**Finding the biaxial strain in the (0001) plane that gives TiSi2C3 (P3m1) a target band gap**

Calculations with HSE06, done in VASP 6.6.1, are used to find the biaxial strain in the (0001) plane at which the band gap of TiSi2C3 (P3m1) comes to 1.835 eV, within a tolerance of 0.010 eV. The crystal structures had been relaxed with PBEsol before these calculations. For reference, the available settings are -2.25, -1.5, -0.75 and 0 %, and no others.

We begin at 0 %, which gives 1.927 eV. A value above the target at the outermost setting leaves settings on one side only. The next, -1.5 %, yields 1.754 eV. The last two points define a straight line that meets the target at about -0.80 %. At -0.75 %, the closest available setting, the value is 1.839 eV. With this, the target of 1.835 eV is reached within the tolerance, and no further runs are needed.